**Selection of crystals of three elements by band gap**

Starting from 9 crystals of three elements, candidates were calculated one by one with SCAN in GPAW to find one with a band gap of 0.884 eV, within 0.100 eV. Before these calculations, all structures were relaxed with LDA. The table below gives the known mean atomic mass of each candidate.

| candidate | mean atomic mass (u) |
|---|---|
| Co2NiGe6 (P-3m1) | 68 |
| GaBiO3 (R3c) | 65 |
| MgSn2Br6 (P-31m) | 82 |
| Al5GaN6 (R3) | 24 |
| PtIrGe2 (Pmn2_1) | 133 |
| Ga4SbP3 (Amm2) | 62 |
| GaAlP2 (P3m1) | 40 |
| Cd2TeSe (P-4m2) | 108 |
| ScInO3 (R3c) | 42 |

Earlier results for crystals of three elements showed that those with a higher mean atomic mass mostly had a smaller band gap. This guided the choice of candidates.

The search began with Al5GaN6, whose band gap came out as 4.570 eV. The result was above the target, and the next candidate was chosen with a higher mean atomic mass. This was Cd2TeSe (108 u), which gave 0.885 eV. The search ended here, since this crystal was the one being looked for.